# Finding the biaxial strain in the (100) plane at which Co2Ni3Pd3Ge8 (Pm) reaches a given density

At which biaxial strain in the (100) plane would the density of Co2Ni3Pd3Ge8 (Pm) come to 8.427 g/cm³, within 0.006 g/cm³? This was determined by SevenNet-0 calculations in SevenNet. Calculations could be carried out only at -0.8, 0, +0.8 and +1.6 %.

A first calculation was made at 0 %. The result was 8.511 g/cm³.

At this point the result was too high. It is known that stretching a crystal usually lowers its density. The search therefore moved to +1.6 %, which gave 8.424 g/cm³.

This value was accepted as within the tolerance, which ended the search.

An interpolation between the runs placed the exact value of 8.427 g/cm³ at about +1.545 %.